### Tuning the lattice parameter b of Hf3TiO8 (P2/m) by pressure

The question for Hf3TiO8 (P2/m) is which pressure puts its lattice parameter b at 3.185 Å, allowing 0.001 Å either way. We find out with PBE calculations in GPAW 26.7.0. Calculations were possible only at 0, 1.5, 3 and 6 GPa.

At 3 GPa, the first calculation gives 3.178 Å. The value so far is too low. Since pressure usually shortens the lattice parameters, the next setting should lie on the side that corrects this, so we try 0 GPa, which gives 3.187 Å. The target lies between the results at 0 GPa and 3 GPa, so we try 1.5 GPa, which lies between them. It gives 3.182 Å. The settings 0 GPa and 1.5 GPa are neighbours, and the target of 3.185 Å lies between their results, yet neither result falls within the tolerance. The closer of the two is 0 GPa, with 3.187 Å. A straight line between the two results reaches 3.185 Å at about 0.6 GPa.